Our target is a volume per atom of 26.02 Å³ for InAs (zinc blende), within 0.10 Å³. We vary the share of As replaced by P and calculate each setting with LDA in the unnamed code. Here the calculation accepts only a few settings, namely 0, 25, 50, 75 and 100 %.

A first calculation at 25 % gives 26.70 Å³. The result is above the target. To find the direction, we run at 75 % as well, and obtain 25.36 Å³. If we draw a straight line through the last two results, it hits the target near 50 %. At 50 %, the nearest setting, we obtain 26.00 Å³. We are now within the tolerance, so no further run is needed. The search takes three runs in total.